Goal: find the biaxial strain in the (0001) plane at which the density of Ta3Nb3CN2 (P3m1) equals 11.835 g/cm³ to within 0.020 g/cm³. Method: MACE-MPA-0 calculations in MACE. For this question, the set of allowed settings is fixed: -2.25, -1.5, -0.75 and 0 %.

The first setting tried is 0 %, which gives 11.722 g/cm³.

The next run uses −0.75 % and gives 11.824 g/cm³. This choice follows from two facts: the value so far is too low, and stretching a crystal usually lowers its density.

This is within the tolerance, so the search ends.